At which strain along [010] under uniaxial stress does the uniaxial stress of In6Se7 (P2_1/m) come to -1.041 GPa, within 0.100 GPa? Calculations with PBEsol, carried out in VASP, are used to answer this. A run may be performed at each of the settings -1.6, -0.8, +0.8 and +1.6 %, but at no other setting.

The first run, at -0.8 %, gives -0.492 GPa. With the value too high, the choice of the next setting follows from physics: more stretching needs more tensile stress. The run at -1.6 % gives -1.009 GPa. The result agrees with the target of -1.041 GPa within the tolerance, so the search is complete after two runs.